This section searches 10 crystals that contain silver for one with a density of 9.0 g/cm³ to within 0.3 g/cm³, calculating the density of each candidate in turn with PBEsol in VASP.

The mean atomic mass of each candidate is already known:

```
candidate,structure,mean atomic mass (u)
Cu2Ag3AuSn2,R3m,110.64
TiInAgPd,F-43m,94.24
Li2NbAgO4,P-6m2,34.83
YAgSO,R3m,61.21
AlNiAg3,Cm,81.86
CsAgF2,P4/mmm,69.69
MgZnAgSn,F-43m,79.07
Ti2Al3Ag3,Pm,62.54
NiCu5AgPt,Pmm2,84.92
Al5Ag,Pmmm,40.46
```

The selection uses a trend seen in earlier results for crystals that contain silver: a higher mean atomic mass mostly comes with a higher density.

NiCu5AgPt is taken first. Result: 11.4 g/cm³. The result is too high. Ti2Al3Ag3, with a lower mean atomic mass of 62.54 u, follows and gives 6.4 g/cm³. A straight line through the previous two results gives a mean atomic mass of about 74.18 u for the target. Next is CsAgF2 (69.69 u), the nearest remaining, with 5.6 g/cm³. For CsAgF2 the value departs from the target despite its mean atomic mass. Factors other than mean atomic mass play a role, and the search goes on. Since the result falls short of the target, the search turns to AlNiAg3, whose mean atomic mass is higher, at 81.86 u. Its result is 9.0 g/cm³. This crystal satisfies the tolerance for the target value 9.0 g/cm³, which ends the search after four runs.